Runs with PET-OMat-S in UPET search for the biaxial strain in the (001) plane that brings the volume per atom of NbAlRu6 (P4/mmm) to 14.62 Å³, within 0.02 Å³. Runs are possible only at 0, +1.2, +2.4 and +3.6 %.

The first run, at 0 %, gives 14.41 Å³.

Because stretching a crystal usually gives it more volume, a value that is too low calls for a move toward +2.4 %. There the result is 14.62 Å³.

That is within the tolerance of the target, so the search ends.